Among 8 crystals that contain calcium, we look for an elastic constant C12 of 10.69 GPa within 2.00 GPa. Candidates are run one after another, with PW91 in SIESTA 5.4.2.

Here is the mean nearest-neighbour distance of each candidate, taken from earlier calculations.

| candidate | structure | mean nearest-neighbour distance (Å) |
|---|---|---|
| CsCaF3 | cubic perovskite | 2.472 |
| KCaI3 | P4/mbm | 3.250 |
| Ca3GeAs | Pm-3m | 2.970 |
| CaGa2Se4 | I-4 | 2.526 |
| Ca3GeP | Pm-3m | 2.912 |
| BaCaTi2O6 | P4mm | 2.045 |
| Ca3GeN | Pm-3m | 2.608 |
| CaTiO3 | cubic perovskite | 2.100 |

Earlier results for crystals that contain calcium show that a larger mean nearest-neighbour distance mostly goes with a lower elastic constant C12. This guides the choice.

We calculate CaGa2Se4 first and get 18.46 GPa. Too high. Next is Ca3GeN, whose mean nearest-neighbour distance is larger, at 2.608 Å. The result is 34.52 GPa. Ca3GeN does not follow the rule of thumb and lands further off. The mean nearest-neighbour distance is not the whole story. We go on. Since the result is too high, the next candidate has a larger mean nearest-neighbour distance: Ca3GeP, at 2.912 Å, giving 11.47 GPa. This crystal fits, and the search is done after three runs.